## Search over pressure for a chosen density of Cd5SeS4 (R3m)

The aim was to find the pressure at which the density of Cd5SeS4 (R3m) reached 5.242 g/cm³, within 0.020 g/cm³. This was determined by calculations with PBE in VASP 6.6.1. At no setting other than 0, 2, 4 and 6 GPa was a run possible.

At 0 GPa, the starting point, the result was 4.765 g/cm³.
The result up to this point was too low. Because pressure raises the density, the setting was changed to 4 GPa. This gave 5.091 g/cm³.
A straight line through the last two runs reached the target at about 5.9 GPa. The nearest available setting, 6 GPa, gave 5.231 g/cm³.
The target of 5.242 g/cm³ was thereby met within the tolerance, and the search ended after three runs.